### Adjusting share of As replaced by C to reach a target lattice parameter b for Al4As3P (Amm2)

Goal: a lattice parameter b of 7.713 Å for Al4As3P (Amm2), within 0.010 Å, by adjusting the share of As replaced by C. All runs use PBEsol in the unnamed code. The workflow only runs at a fixed set of settings, so I can choose among 0, 5.56, 8.33 and 16.67 % and no other values.

At 0 %, the first calculation yields 7.952 Å. Because the first run, at the end of the range, gave a value that was too high, I could only move in one direction. I chose 5.56 % and obtained 7.857 Å. From the last two runs, a linear estimate gives roughly 14.0 %. I use 16.67 %, as close as the settings allow, and get 7.706 Å. The value is within the tolerance, which completes the search in three runs.